Task: find the strain along [001] under uniaxial stress at which the band gap of WSeS (Pm) reaches 1.00 eV, within 0.01 eV. We answer this with LDA calculations in SIESTA. We did not relax the structures with the same method. The relaxation was done before, with r2SCAN+D3(BJ). Pick the setting from this list: 0, +0.75, +1.5 and +2.25 %. Other values cannot be run.

The first run is at 0 %. It gives 0.89 eV. The result of the first run, at an end setting, is too low. This leaves settings on one side only. So +0.75 % is the next choice. It gives 0.93 eV. We draw a straight line through the last two results. It meets the target at about +2.06 %. We run at +2.25 %, the closest setting we have, and get 1.00 eV. This is close enough to 1.00 eV. We stop after three runs.